I want to know at what biaxial strain in its plane the electron affinity of Bi2Te3 (single layer) comes to 4.23 eV, within 0.03 eV, and I determine this from r2SCAN calculations run in VASP. All structures used here had already been relaxed with PBEsol. I can run the calculation at -1, 0, +1 and +2 % and at no other setting.

A first calculation at -1 % yields 4.07 eV. I began at one end of the available settings. The value was too low, so the only settings left to try were on one side, and I continued with +1 %. It gave 4.41 eV.

A linear estimate from the last two points puts the target near -0.1 %. I ran the closest setting, 0 %, and got 4.24 eV. This value is acceptable, and I stopped the search.